# Finding the strain along [010] under uniaxial stress that gives Al5NiCu2Rh2 (C2/m) a chosen density

RPBE calculations in SIESTA are used to find the strain along [010] under uniaxial stress at which the density of Al5NiCu2Rh2 (C2/m) equals 6.065 g/cm³ to within 0.004 g/cm³. Runs are available at -1.6, -0.8, 0, +0.8 and +1.6 % and at no other settings.

We begin at 0 % and obtain 6.055 g/cm³. The value obtained so far is too low. Since stretching a crystal usually lowers its density, the next run uses -1.6 %, which gives 6.099 g/cm³. With the target between the values at -1.6 % and 0 %, the next setting is -0.8 %, inside that range, and it yields 6.077 g/cm³. Since -0.8 % and 0 % are neighbours among the available settings and the target of 6.065 g/cm³ lies between their results, there is nothing further to try. Neither result is within the tolerance. The nearer one belongs to 0 %, at 6.055 g/cm³. Interpolating linearly between them, the target would be met at roughly -0.36 %.